Adjustment of biaxial strain in its plane to set the mean nearest-neighbour distance of Mo2SeS3 (single layer)

Target: mean nearest-neighbour distance of Mo2SeS3 (single layer) equal to 2.413 Å ± 0.001 Å, varying the biaxial strain in its plane. Method: Stillinger-Weber, run in LAMMPS 22 Jul 2025. Calculations are available only at the following settings: -0.8, 0, +0.8 and +1.6 %.

Run 1: at 0 %, result 2.404 Å.

It is known that stretching a crystal usually moves its atoms apart. With the present value too low, the next run uses +0.8 % and gives 2.413 Å. The deviation from 2.413 Å is within the tolerance. The search is complete after two runs.